Our task is to find the pressure at which BaZr2PbO6 (Amm2) has a mean nearest-neighbour distance of 2.145 Å, within 0.002 Å. We shall do this by running PBEsol calculations in Quantum ESPRESSO 7.5. We are limited to a fixed set of settings here, namely 0, 3, 6, 9 and 12 GPa, so no other values can be chosen.

Starting at 0 GPa, we obtain 2.160 Å. So far the value is too high. Since pressure usually brings the atoms closer together, the next setting to try is 3 GPa, which gives 2.152 Å.

Fitting a straight line to the last two runs puts the target at about 5.6 GPa. Running at the nearest available setting, 6 GPa, we obtain 2.144 Å. That falls within the tolerance, and the search is complete.